## Search for the pressure that yields a specified mean nearest-neighbour distance in LaYAl2O6 (P4/mmm)

For LaYAl2O6 (P4/mmm), the pressure is sought at which a mean nearest-neighbour distance of 1.9999 Å is obtained, with a tolerance of 0.0007 Å. All runs were carried out with MACE-MPA-0+D3(BJ) in MACE. The set of settings for which runs are possible is limited to 0, 1.5, 3 and 4.5 GPa.

The initial run is performed at 3 GPa and gives 2.0047 Å. Because pressure usually brings the atoms closer together, and the current value is too high, the search was moved to 4.5 GPa. There, 2.0001 Å was obtained. Since the deviation from 1.9999 Å is within the tolerance, this setting was accepted and the search was terminated after two runs.